**Finding the number of layers that gives PtO2 (CdI2 type) the wanted minimum direct gap**

This section looks for the number of layers that brings the minimum direct gap of PtO2 (CdI2 type) to 3.55 eV within 0.01 eV. Each run is an HSE06@PBE calculation in GPAW. Before running these calculations, we relaxed all structures with PBE+D3(BJ). The settings we are able to run are 1, 2, 3 and 5 layers, and no others.

Starting at 1 layer, we obtain 3.70 eV. The first run, at the outermost setting, gave a value that is too high. With that, the search can only move in one direction. Next comes 2 layers, with a result of 3.55 eV. With 3.55 eV at 2 layers, we are within tolerance, so the search ends here after two runs.